### Finding the thickness of a film with (110) faces at which SnAs (rock salt) reaches a target mean nearest-neighbour distance

The aim is to find the thickness of a film with (110) faces at which SnAs (rock salt) has a mean nearest-neighbour distance of 2.737 Å, to within 0.004 Å. The runs use PET-OMat-S in UPET. The available settings are 4, 8.1, 12.1 and 16.2 Å, and no others.

We start at 16.2 Å and get 2.811 Å.
Too high on the first run, at the edge of the range. Only one direction is left to search. With 8.1 Å, the result is 2.756 Å.
Closer, but not there yet. We continue to 4 Å and get 2.738 Å.
Close enough to the target of 2.737 Å. The search ends after three runs.